Wanted is the share of Si replaced by Ge at which the volume per atom of SiC (wurtzite) comes to 10.292 Å³, give or take 0.080 Å³. The answer comes from calculations with PBEsol in Quantum ESPRESSO 7.5. Runs are possible only at 0, 16.7, 50, 83.3 and 100 %.

The first run, at 83.3 %, gives 11.613 Å³. The value is too high. A single run gives no direction, so the next try is at 50 %. The result is 11.090 Å³. The direction was right, but the step was too small. The next run is at 16.7 % and gives 10.587 Å³. The value moved the right way but is still short of the target. Going on to 0 % gives 10.340 Å³. This lies within the tolerance. The search ends after four runs.